The aim is to find the pressure at which the volume per atom of SrPd2As2 (I4/mmm) reaches 18.28 Å³, within 0.06 Å³. Calculations with LDA in Quantum ESPRESSO 7.5 are used to answer this. Because the runs were restricted to 0, 2, 4 and 8 GPa, intermediate settings are not considered here.

The search begins at 2 GPa, where the result is 18.59 Å³. As the result is too high and pressure lowers the volume per atom, the search moves to 8 GPa. That run gives 17.72 Å³. A linear estimate based on the last two results gives about 4.1 GPa. At 4 GPa, the nearest available setting, the value is 18.27 Å³. The result is close enough to the target value of 18.28 Å³, so the search ends after three runs.

In order of execution, the runs are summarized in the table below.

<table>
<tr><th>pressure (GPa)</th><th>volume per atom (Å³)</th></tr>
<tr><td>2</td><td>18.59</td></tr>
<tr><td>8</td><td>17.72</td></tr>
<tr><td>4</td><td>18.27</td></tr>
</table>